## A crystal with the wanted maximum zone-centre phonon frequency without LO shift among crystals of space group P-4m2

This report tracks a search among 13 crystals of space group P-4m2 for a maximum zone-centre phonon frequency without LO shift of 169 cm⁻¹ within 10 cm⁻¹, using r2SCAN in GPAW 26.7.0, one candidate per run.

Known bulk modulus of the candidates, from earlier calculations:

| candidate | bulk modulus (GPa) |
|---|---|
| SiGe3 | 78.72 |
| Si3Ge | 90.68 |
| GaInAs2 | 65.47 |
| CsKMgSe2 | 25.95 |
| CdZnS2 | 69.42 |
| Zn3HgSe4 | 61.33 |
| MgZn3Se4 | 61.14 |
| HgCdSe2 | 51.02 |
| Si2GeSn | 72.27 |
| Ga2AsP | 82.00 |
| ZnCdSe2 | 58.04 |
| ZnCdTe2 | 44.82 |
| Ge3C | 106.37 |

Earlier results show that for crystals of space group P-4m2 the bulk modulus and the maximum zone-centre phonon frequency without LO shift mostly rise together: a higher bulk modulus, a higher maximum zone-centre phonon frequency without LO shift. The choice follows this rule.

Run 1, Ga2AsP: 357 cm⁻¹. Since the value is too high, we pick HgCdSe2, whose bulk modulus is lower at 51.02 GPa. The result is 177 cm⁻¹. With the target, 169 cm⁻¹, met, this is the crystal sought. The search ends after two runs.